**Tuning the band gap of Sn2SeS3 (Cm) by pressure**

The band gap of Sn2SeS3 (Cm) should come to 0.98 eV, within 0.01 eV. The pressure that achieves this is sought with r2SCAN+rVV10 in VASP. At 0, 1.5, 3 and 6 GPa a run is possible, and at no other setting.

The first run, at 6 GPa, gives 0.84 eV. Run one took an extreme setting and fell short. Settings on one side are all that is left. Trying 3 GPa gives 0.91 eV. By a linear estimate, the target lies near 0.0 GPa. The next run uses the nearest setting, 0 GPa, and returns 0.98 eV. That is within the tolerance of the target, so the search ends.

For reference, the runs in the order they were carried out:

| pressure (GPa) | band gap (eV) |
|---|---|
| 6 | 0.84 |
| 3 | 0.91 |
| 0 | 0.98 |